The question is which number of layers gives NbSe2 (P6_3/mmc) a work function of 5.626 eV, to within 0.004 eV. I answered it with PBEsol calculations in CP2K 2026.2. All structures had been relaxed with PBE+D3(BJ) before these runs. Runs are only available at 1, 2, 3 and 5 layers.

The first run, at 3 layers, gives 5.618 eV.
That is too low, and one run doesn't tell which way to go, so I tried 1 layer: 5.544 eV.
Wrong way. Going to the other side, 5 layers gives 5.629 eV.
That is within the tolerance, so the search stops here.